At which biaxial strain in the (010) plane does the density of Li2NiW2O8 (P-1) come to 6.849 g/cm³, within a tolerance of 0.010 g/cm³? To answer this, a series of PBE calculations was run in VASP. Calculations are available only at -1, 0, +1 and +2 %, so the answer can be given only in terms of these settings.

A first calculation at +1 % gives a value of 6.762 g/cm³. The present value is too low. Given that stretching a crystal usually lowers its density, the appropriate step is towards 0 %, and the run at that setting returned 6.851 g/cm³. This falls within the tolerance around the target of 6.849 g/cm³, so the search closes after two runs.